Calculations with HSE06 in the unnamed code were used to determine at which biaxial strain in the (110) plane the maximum atomic spin moment of Mn4N (Pm-3m) comes to 3.85 μB, within 0.01 μB. The calculations start from structures that had already been relaxed with PBEsol. Runs are available at -1.5, 0, +1.5 and +3 % and at no other settings, which means the setting in question can only be one of these.

At 0 %, the first value obtained is 3.90 μB. Since the value is too high and one run cannot indicate the direction, a second calculation is carried out at +1.5 %, with a result of 3.95 μB. A straight line through the last two runs reaches the target at about -1.5 %, so the nearest available setting, -1.5 %, is taken next and gives 3.85 μB. The result is within the tolerance of the target, which concludes the search.